Which crystal has a formation energy of -2.8789 eV/atom, within 0.1000 eV/atom? There are 17 crystals of space group I-42m to choose from. We calculate the formation energy for one at a time, with r2SCAN in VASP.

The table lists the mean nearest-neighbour distance for each candidate. These values come from earlier calculations.

```
candidate   mean nearest-neighbour distance (Å)
BaSrHf2O6                                  2.21
KLaSn2O6                                   2.17
NaLaSn2O6                                  2.14
NaLaGe2O6                                  2.01
SrNbAl2O6                                  1.98
SrZrAl2O6                                  1.98
Ca2GaCuTe4                                 2.75
Mg2ScCuS4                                  2.38
CoCu2PbSe4                                 2.43
GaCd2AuS4                                  2.38
HfAl2PbO6                                  1.99
In4GeSb2Te                                 2.72
GaInAg2S4                                  2.38
Na2BeSnSe4                                 2.45
HfSn3O8                                    2.02
CdCu2SnSe4                                 2.47
CdAg2GeTe4                                 2.69
```

For crystals of space group I-42m, earlier results link the two properties: a larger mean nearest-neighbour distance mostly comes with a higher formation energy. This tells us which candidate to try.

First we calculate GaInAg2S4. This gives -0.5905 eV/atom. This is too high. So we pick a crystal with a smaller mean nearest-neighbour distance: SrNbAl2O6, with 1.98 Å. It gives -2.9621 eV/atom. This crystal is the one we were looking for.